# A target volume per atom among crystals of space group Cm

One at a time, 10 crystals of space group Cm are calculated with PBE in VASP until one has a volume per atom of 11.12 Å³, within 0.70 Å³. The table lists the mean atomic mass of each candidate, which is already known.

| candidate | mean atomic mass (u) |
|---|---|
| Nb3As3I2Br | 93.02 |
| Al2In3AsP4 | 59.72 |
| Al3Ga5N8 | 33.85 |
| YScAl8In2N12 | 31.14 |
| Na4GeCS6 | 30.75 |
| Al5InN6 | 27.81 |
| Pr2Mn3Sb4S12 | 62.78 |
| Cd5Hg5Se8S2 | 113.04 |
| CuAu2TeS3I | 101.02 |
| Zn3CdHg2Se3S3 | 86.90 |

For crystals of space group Cm, earlier results link a higher mean atomic mass with a larger volume per atom in most cases. That trend steers the choice of candidate.

YScAl8In2N12 is calculated first and gives 12.18 Å³. Above the target, so the search moves to a lower mean atomic mass. Al5InN6, with 27.81 u, gives 11.44 Å³. The crystal matches the target of 11.12 Å³, so no further crystals need checking.